Finding a target density among crystals that contain sulfur

Among 10 crystals that contain sulfur, we want one whose density is 3.96 g/cm³, within 0.10 g/cm³. The density is calculated for each candidate in turn, with CHGNet 0.3.0 in the chgnet package.

The table gives the mean atomic mass of each candidate, which is known in advance.

\begin{tabular}{lr}
\hline
candidate & mean atomic mass (u) \\
\hline
Zn4Se3S (Pm-3m) & 66.3 \\
MnCu2SnS4 (I-4) & 53.6 \\
MgCu2SnS4 (P-3m1) & 49.8 \\
HgS (rock salt) & 116.3 \\
InCuGeS4 (I-4) & 54.2 \\
MoTeS (F-43m) & 85.2 \\
MgCd3S4 (Cmmm) & 61.2 \\
V2In2S3O3 (C2) & 47.6 \\
Cd6TeSe2S3 (P31m) & 88.0 \\
CdSnS2 (P3m1) & 73.8 \\
\hline
\end{tabular}

Earlier work on crystals that contain sulfur gives a useful rule of thumb: higher mean atomic mass, mostly higher density. That is what steers the next pick.

The first candidate is MgCu2SnS4, and its density comes out at 3.59 g/cm³.

The result is below target, so a higher mean atomic mass is called for. InCuGeS4 has 54.2 u and comes out at 3.92 g/cm³.

That matches the target of 3.96 g/cm³, and the search ends with this crystal.